One candidate at a time, the shear modulus of 11 crystals of space group I-4m2 is calculated with r2SCAN in VASP 6.6.1 until one comes to 48.23 GPa, within 3.00 GPa.

From earlier calculations, the volume per atom values are as follows.

```
candidate	volume per atom (Å³)
Mg4CdSe3S2	25.2
SiGeSn2O8	11.0
In2AgAsTe2	32.1
AlIn2As3	26.5
In2CuBiSe2	28.9
In2BAsP2	21.2
Al2GaSb3	29.3
Be4CdSe3S2	18.0
Cd2HgTe3	35.4
GaB2PN2	9.6
ZrHfSiGeO8	11.2
```

The choice follows a trend seen in earlier results for crystals of space group I-4m2: where the volume per atom is larger, the shear modulus is mostly lower.

1. First calculated: Mg4CdSe3S2, at 18.30 GPa.
2. Too low. The next choice is In2BAsP2, whose volume per atom is smaller at 21.2 Å³. It yields 38.95 GPa.
3. From the last two points, a linear estimate points to a volume per atom of roughly 19.4 Å³. Be4CdSe3S2, with 18.0 Å³, is the nearest candidate left. Its result is 42.80 GPa.
4. A straight line through the last two results puts the target at a volume per atom of about 13.5 Å³. Of the remaining candidates, ZrHfSiGeO8 comes nearest, with 11.2 Å³. It gives 102.11 GPa.

After four runs, no match was found. The results so far and the rule that guided the search place the wanted volume per atom between 11.2 Å³ and 18.0 Å³, and no untried candidate falls in that range. The closest result was that of Be4CdSe3S2, at 42.80 GPa.